Finding a crystal with a target effective electron mass among crystals with the rock-salt structure

Our question is which of 11 crystals with the rock-salt structure has an effective electron mass of 0.660 mₑ, allowing a tolerance of 0.010 mₑ. We calculate the effective electron mass with GLLB-SC in GPAW, one candidate after another. It is important to know that the atomic positions and cell shapes came from an earlier relaxation with PBEsol. The table below lists the minimum direct gap of all candidates, taken from calculations done earlier.

| candidate | minimum direct gap (eV) |
|---|---|
| ZnO | 3.449 |
| SrO | 6.963 |
| BaS | 4.483 |
| MgO | 8.275 |
| LiI | 7.327 |
| SrSe | 4.825 |
| CaO | 7.596 |
| BaO | 4.430 |
| NaF | 12.327 |
| TlCl | 4.062 |
| KCl | 9.966 |

Earlier results for crystals with the rock-salt structure show that those with a larger minimum direct gap mostly have a larger effective electron mass as well, and we can use this to guide our choice.

The first candidate is ZnO, and the calculation gives an effective electron mass of 0.224 mₑ. Since the result is too low, the next candidate should have a larger minimum direct gap. NaF, at 12.327 eV, gives 0.660 mₑ. So this is the crystal we were looking for, with a result close enough to 0.660 mₑ. The search took two runs.